This section searches 11 crystals of space group R3m for a crystal with a Young's modulus of 54 GPa, allowing a deviation of 5 GPa. Calculations with PET-OMat-S in UPET 0.3.1 are carried out for one candidate after another.

The following table summarizes the mean nearest-neighbour distance of the candidates, as obtained in earlier calculations.

| candidate | mean nearest-neighbour distance (Å) |
|---|---|
| AlGa2In2P5 | 2.416 |
| Zn7Te5Se2 | 2.593 |
| HfTaVC2 | 2.162 |
| V2CoIrSi8 | 2.390 |
| Al3Ga2Sb4P | 2.593 |
| GaInSb2 | 2.741 |
| CrCdTeSe | 2.641 |
| Al2CoCu | 2.494 |
| GePb2C | 2.453 |
| In7As6P | 2.657 |
| Zn3Hg2S5 | 2.414 |

Earlier results for crystals of space group R3m indicate that the mean nearest-neighbour distance and the Young's modulus mostly move in opposite directions. Candidates with a larger mean nearest-neighbour distance are therefore expected to have a lower Young's modulus.

The first calculation is made for Zn3Hg2S5 and yields 62 GPa. The result lies above the target, so the search turns to AlGa2In2P5, whose mean nearest-neighbour distance of 2.416 Å is larger. Its calculated value is 97 GPa. The result for AlGa2In2P5 moved away from the target, against the rule of thumb, so the mean nearest-neighbour distance is not the only factor that matters. The search continues. Because the last result is too high, the search moves to a crystal with a larger mean nearest-neighbour distance, namely Al2CoCu (2.494 Å). The result is 130 GPa. Here the rule of thumb fails: Al2CoCu moves the result away from the target. The mean nearest-neighbour distance alone cannot predict the outcome, so the search proceeds. Because the last result is too high, the search moves to a crystal with a larger mean nearest-neighbour distance, namely In7As6P (2.657 Å). The result is 68 GPa. The last two results, joined by a straight line, indicate a mean nearest-neighbour distance of about 2.694 Å. The next candidate is therefore GaInSb2, whose mean nearest-neighbour distance of 2.741 Å is closest, and the calculation gives 52 GPa. This crystal meets the target of 54 GPa within the tolerance, and the search ends after five runs.